**Tuning the density of ZrTi2VSi4 (Pmmm) by pressure**

For ZrTi2VSi4 (Pmmm), the pressure is sought that gives a density of 5.14 g/cm³ to within 0.02 g/cm³. Each setting is evaluated with r2SCAN+D3(BJ)-ATM in the unnamed plane-wave code. Calculations are available only at 0, 3, 6 and 12 GPa, so the question can be answered only for these settings.

The first run, at 0 GPa, gives 4.95 g/cm³.

As the result is too low and pressure raises the density, the search moves to 6 GPa. That run gives 5.15 g/cm³.

Since the target of 5.14 g/cm³ is met within the tolerance, the search stops here.

By interpolation between the runs, the value of exactly 5.14 g/cm³ corresponds to about 5.70 GPa.